## Band gap of GeTe (R3m) as a function of biaxial strain in the (0001) plane

We determine, with r2SCAN calculations in VASP, the biaxial strain in the (0001) plane that brings the band gap of GeTe (R3m) to 0.682 eV within 0.008 eV. Calculations are available only at -0.75, 0, +0.75 and +1.5 %.

The search begins at 0 %, with a result of 0.585 eV.

Being below the target, this result alone does not show which way to move. A run at +1.5 % gives 0.679 eV.

This meets the target of 0.682 eV within the tolerance, and no further runs are needed.